We look for a crystal with a band gap of 1.559 eV, give or take 0.060 eV, among 9 crystals of space group P4/mmm that contain bromine. Each candidate is calculated in turn with SCAN in VASP 6.6.1. From earlier calculations, the volume per atom of each candidate is already known. The values are listed below.

| candidate | volume per atom (Å³) |
|---|---|
| CsGeI2Br | 39.33 |
| KBaI2Br | 56.08 |
| RbPbI2Br | 46.87 |
| K2PdBr4 | 33.41 |
| Ca2SnPBr3 | 29.34 |
| Mg2SnPBr3 | 25.49 |
| KCdI2Br | 38.41 |
| CsSnI2Br | 45.13 |
| CsPbI2Br | 46.99 |

Earlier results suggest a useful rule for crystals of space group P4/mmm that contain bromine: those with a larger volume per atom mostly have a larger band gap. The search followed this rule.

1. We start with CsGeI2Br, which gives 0.516 eV.
2. Too low, so we move to a larger volume per atom. The candidate RbPbI2Br has 46.87 Å³ and gives 1.552 eV.

Since this crystal meets the target, we stop here.